A target elastic constant C44 and where to find it among crystals of two elements

We want a crystal with an elastic constant C44 of 30 GPa, give or take 1 GPa, from a set of 10 crystals of two elements. Each candidate gets its own CHGNet 0.3.0 calculation in the chgnet package.

Earlier calculations give the mean nearest-neighbour distance for each candidate:

| candidate | structure | mean nearest-neighbour distance (Å) |
|---|---|---|
| HfZn2 | cubic Laves | 2.75 |
| MgO | rock salt | 2.13 |
| ZnS | wurtzite | 2.36 |
| InN | rock salt | 2.36 |
| VFe | CsCl type | 2.50 |
| InP | wurtzite | 2.58 |
| LaS | rock salt | 2.94 |
| DyAl2 | cubic Laves | 2.94 |
| CdTe | zinc blende | 2.87 |
| CaPd5 | P6/mmm | 2.77 |

We can use a trend seen before in crystals of two elements: a larger mean nearest-neighbour distance mostly comes with a lower elastic constant C44. It points to the next candidate.

1. First up is InN, with an elastic constant C44 of 42 GPa.
2. That is above the target. A crystal with a larger mean nearest-neighbour distance should help, so VFe (2.50 Å) is next, giving 30 GPa.

This is the crystal we were looking for, so the search stops here.